At which biaxial strain in the (001) plane does the minimum direct gap of SiO2 (rutile) reach 7.59 eV, within 0.04 eV? We answer this with G0W0@PBEsol calculations in VASP 6.6.1. All crystal structures had been relaxed with PBE prior to these calculations. The accessible settings are restricted to -1.5, 0, +1.5 and +3 %.

At 0 %, the result is 7.79 eV. The result lies above the target. To find the direction, we calculate at +3 % and obtain 7.35 eV. From a straight line through the last two points, the target lies near +1.4 %. The run at +1.5 %, closest to it, yields 7.58 eV. This is within tolerance, and the search ends.